### GaInSe2 (single layer): finding the biaxial strain in its plane that gives a target maximum zone-centre phonon frequency without LO shift

At which biaxial strain in its plane does the maximum zone-centre phonon frequency without LO shift of GaInSe2 (single layer) come to 267.69 cm⁻¹, within 0.50 cm⁻¹? This is determined here by calculations with PET-MAD-S 1.6+D3(BJ), carried out in UPET 0.3.1. Only the settings -0.75, 0, +0.75 and +1.5 % were available for the runs.

The first run, at 0 %, gives 270.62 cm⁻¹. To learn which way the value moves, a second run is made at +0.75 %, since the result so far is too high. This run gives 267.57 cm⁻¹. The value is close enough to the target, and the search ends after two runs. An interpolation between the calculated points places the exact value of 267.69 cm⁻¹ at about +0.720 %.